# Search among crystals that contain calcium for a target volume per atom

The question is which of 14 crystals that contain calcium has a volume per atom of 40.7 Å³, within 0.8 Å³. The volume per atom is calculated for one candidate at a time with PET-OMat-S in UPET.

For each candidate, the mean atomic mass is known beforehand. These values are listed here.

| candidate | mean atomic mass (u) |
|---|---|
| Sr3CaO4 (Pm-3m) | 45.87 |
| Ca2Zr2S3O3 (Fmm2) | 40.68 |
| CaGe2 (Cmmm) | 61.78 |
| SrCaNi8Sn4 (I422) | 76.58 |
| CaGa3Si (I4mm) | 55.47 |
| CaAs2O6 (P-31m) | 31.77 |
| CaCN2 (R-3m) | 20.03 |
| Ca2GaCuSe4 (I-42m) | 66.16 |
| CaY2TeSe3 (Pm) | 83.20 |
| Cs2CaZnBr6 (Fm-3m) | 85.07 |
| Ca2I3Br (C2/m) | 90.13 |
| CaCoNiAs2 (I-4m2) | 61.51 |
| Ca6As3Br2Cl (P31m) | 55.04 |
| Ca3NbVO8 (Cm) | 30.16 |

For crystals that contain calcium, earlier results indicate that the volume per atom is mostly larger when the mean atomic mass is higher. This trend was applied when selecting candidates. The search is started with CaCN2. Its volume per atom is found to be 14.9 Å³. Too low a value is found, so the search moves to a higher mean atomic mass. For Cs2CaZnBr6, with 85.07 u, 34.5 Å³ is obtained. Since the value is too low, a higher mean atomic mass is looked for. Ca2I3Br (90.13 u) is chosen and gives 40.7 Å³. Since the result lies within the tolerance of the target, the search among the crystals is ended here, after three runs.